**Finding a suitable density of states near the Fermi level among crystals that contain lanthanum**

Which of 11 crystals that contain lanthanum has a density of states near the Fermi level of 0.71 states/eV per atom, within 0.02 states/eV per atom? To answer this, we calculate the density of states near the Fermi level with r2SCAN in VASP, one candidate at a time. For each candidate, the volume per atom is known from earlier calculations:

```
candidate	structure	volume per atom (Å³)
LaAu2	P6/mmm	24.31
LaYTi2O6	P4/mmm	11.86
La2NiO4	I4/mmm	13.38
La3Al	P6_3/mmc	30.92
La3TiO6	P-62m	20.23
CsLaPb2O6	P4/mmm	15.66
SrLaZr2O6	I-42m	13.98
KLaRu2O6	P4/mmm	12.25
LaIr2	cubic Laves	19.08
LaNi2	cubic Laves	16.26
LaRuSi	P4/nmm	21.58
```

The choice is guided by earlier results for crystals that contain lanthanum. In these, a larger volume per atom mostly comes with a higher density of states near the Fermi level.

We begin with LaAu2. Its density of states near the Fermi level comes out as 0.74 states/eV per atom.

This is above the target. A smaller volume per atom should help. LaRuSi has a volume per atom of 21.58 Å³, and its result is 0.70 states/eV per atom.

That is close enough to 0.71 states/eV per atom, and the search ends with this crystal.